The question here is the pressure at which the volume per atom of Sr2HfSnO6 (P4/mmm) comes to 13.36 Å³, within 0.02 Å³. It is answered by calculations with PET-MAD-S 1.6 in UPET. Calculations can be done at 0, 2, 4 and 6 GPa and at no other setting.

The search begins at 0 GPa, with a result of 13.68 Å³. It is known that pressure lowers the volume per atom. With the current value too high, the search continues at 4 GPa, which yields 13.37 Å³. This is within the tolerance, and the search ends.